Among 10 crystals of space group R3, which one has a lattice parameter c of 19.153 Å, within 0.080 Å? Calculations with Stillinger-Weber in LAMMPS check one candidate at a time.

The mean atomic mass of each candidate is already known:

```
candidate   mean atomic mass (u)
Cd3Se2S                     87.9
Zn2CdS3                     56.6
ZnCd5Te6                   116.1
Cd6Se5S                     91.8
Zn5CdSe4S2                  68.3
Zn3SeS2                     56.5
ZnCd5Se6                    91.8
Cd6TeSe5                    99.7
Hg6Se5S                    135.9
ZnCd5S6                     68.3
```

The rule for crystals of space group R3 is simple. A higher mean atomic mass mostly comes with a larger lattice parameter c. So mean atomic mass guides the search.

The first candidate is ZnCd5Te6. Its lattice parameter c comes out as 22.217 Å. That is too high. So a crystal with a lower mean atomic mass is next: Zn3SeS2, with 56.5 u. It gives 19.170 Å. So this is the crystal we wanted. It meets 19.153 Å.